Out of 11 crystals of four elements, we look for a crystal whose effective hole mass comes to 2.88 mₑ, allowing 0.07 mₑ. Its effective hole mass is computed candidate by candidate with optB88-vdW in SIESTA. Before these calculations, the crystal structures had been relaxed with a different method, namely r2SCAN.

Before the search begins, it helps to recall the band gap of each candidate, which earlier calculations have already provided. These values are given in the following table.

| candidate | structure | band gap (eV) |
|---|---|---|
| YScInN3 | C2/m | 0.913 |
| Ba3Sr2CaO6 | P-62m | 2.684 |
| Y2Sc2InN5 | C2/m | 0.776 |
| Ba3ZrTi2O9 | P4/mmm | 1.777 |
| Li4Ta3NbO12 | R3 | 3.566 |
| Zn3TeSeS | Imm2 | 1.201 |
| Cd3TeSeS | Imm2 | 0.508 |
| Li4TaNb3O12 | R3 | 3.456 |
| CdSi2SnO6 | C2/c | 2.992 |
| YScBN3 | C2/m | 0.392 |
| Y6ScInN8 | C2/m | 0.534 |

Among crystals of four elements, a larger band gap has mostly gone together with a larger effective hole mass in earlier results, and the search uses this to decide which candidate to try.

1. We start with Ba3ZrTi2O9, for which the calculation gives 1.26 mₑ.
2. That result is too low, so a crystal with a larger band gap comes next: Li4TaNb3O12, whose band gap is 3.456 eV. It gives 1.96 mₑ.
3. The result falls short of the target. We therefore choose Li4Ta3NbO12, with its larger band gap of 3.566 eV, and the calculation gives 2.92 mₑ.

With that, the search is over, since this crystal matches the target within the tolerance after three runs.